For AlFe3 (Fm-3m), I want to know at which pressure the maximum atomic spin moment equals 2.194 μB to within 0.006 μB. I run VASP 6.6.1 with PBEsol at a series of settings to find out. I can only run calculations at the following settings: 0, 2.5, 5 and 10 GPa.

At 0 GPa I get 2.307 μB. Since the first value, taken at one end of the available settings, was too high, the remaining candidates all lie on a single side. Next comes 5 GPa, and it gives 2.260 μB. From a straight line through the two most recent points, the target should be near 12.0 GPa. Running at 10 GPa, the closest available setting, gives 2.194 μB. Since this is within the tolerance, no further runs were needed.